### Search over the biaxial strain in the (0001) plane for a desired mean nearest-neighbour distance of TiTe2 (CdI2 type)

For TiTe2 (CdI2 type), the aim is a mean nearest-neighbour distance of 2.7343 Å within 0.0010 Å. The biaxial strain in the (0001) plane is varied, and each setting is calculated with LDA in SIESTA 5.4.2. Only the settings 0, +1, +2 and +3 % were available for the runs.

The first run, at 0 %, gives 2.7279 Å. With the value too low, the choice of the next setting follows from the fact that stretching a crystal usually moves its atoms apart. Accordingly, +2 % is tried next, and it yields 2.7408 Å. A straight line through the last two runs reaches the target at about +1.0 %. The nearest available setting is +1 %, which gives 2.7343 Å. The search is therefore complete after three runs.

For reference, every run from the preceding steps is collected here in chronological order.

```json
[
  {"strain (%)": 0, "mean nearest-neighbour distance (Å)": 2.7279},
  {"strain (%)": 2, "mean nearest-neighbour distance (Å)": 2.7408},
  {"strain (%)": 1, "mean nearest-neighbour distance (Å)": 2.7343}
]
```